At which share of Ti replaced by Si does the Grüneisen parameter of TiRu (CsCl type) attain 1.843, within a tolerance of 0.020? This question is addressed by PET-OMAD-S calculations in UPET. Runs could be performed exclusively at 0, 25, 50, 75 and 100 %, and no intermediate settings were considered.

The first run, at 0 %, gives 1.793.

A result that is too low at the outermost setting leaves only one direction open. The subsequent run therefore used 50 %, for which the value was 1.901.

A linear estimate based on the last two runs places the target near 23 %. The closest available setting is 25 %, which yields 1.841.

This falls within the tolerance, and the search is accordingly concluded.